The question: at which share of C replaced by B does the maximum gap near the Fermi level of Si5SnC6 (Cm) reach 1.635 eV, within 0.060 eV? Calculations with LDA in ABINIT answer it. These calculations use structures that were relaxed with PBEsol. Only the settings 0, 5.56, 8.33 and 16.67 % are open to us.

The search starts at 5.56 %, which gives 1.760 eV. Too high so far. We cannot yet tell which way to move. The second run, at 8.33 %, yields 1.616 eV. The result is close enough to 1.635 eV. The search is complete after two runs.